Identification among crystals that contain indium of a crystal with a given band gap

Which of 10 crystals that contain indium has a band gap of 4.52 eV, to within 0.10 eV? Candidates are calculated one after another with HSE06@PBE in GPAW 26.7.0. The calculations start from structures that had already been relaxed at the PBEsol level. The mean atomic mass of each candidate is already known and is listed below.

\begin{tabular}{lrr}
\hline
candidate & structure & mean atomic mass (u) \\
\hline
MgInPO5 & P2\_1/c & 31.3 \\
Al3InP4 & I-42m & 40.0 \\
AlGa8InAs10 & P-4 & 72.4 \\
Al2InP3 & I-4m2 & 43.6 \\
Al3In2P4N & Cm & 44.8 \\
K2InAgF6 & Fm-3m & 41.5 \\
AlIn2SbP2 & I-4m2 & 73.4 \\
AlGaIn2N4 & I-4 & 47.8 \\
Al2GaIn2Sb5 & Imm2 & 96.2 \\
YGaInN3 & Cm & 52.6 \\
\hline
\end{tabular}

In earlier results for crystals that contain indium, those with a higher mean atomic mass have, for the most part, a smaller band gap. The selection of candidates takes this into account.

The initial calculation, for Al2InP3, returns 2.25 eV. Too low. The search turns to Al3InP4, whose mean atomic mass of 40.0 u is lower, and finds 2.37 eV. With the value too low, MgInPO5 is chosen next for its lower mean atomic mass of 31.3 u. The calculation returns 4.65 eV. After three runs, the search is closed without a result. The rule used to select candidates, taken together with the values already computed, places the required mean atomic mass between 31.3 u and 40.0 u. No untried candidate lies in this range. Of the crystals examined, MgInPO5 came nearest, with 4.65 eV.